This record addresses the following question: at which biaxial strain in the (100) plane does the density of Nb3AsP2 (C2) reach 6.82 g/cm³, within 0.01 g/cm³? The answer is determined by calculations with r2SCAN in the unnamed code. The search is restricted to the computed settings, namely 0, +0.8, +1.6 and +2.4 %.

The first run, at 0 %, gives 6.97 g/cm³. As stretching a crystal usually lowers its density, and the value obtained so far was too high, the search continued with +1.6 %. The result was 6.82 g/cm³. The result is close enough to 6.82 g/cm³, so no further runs are needed. The search took two runs.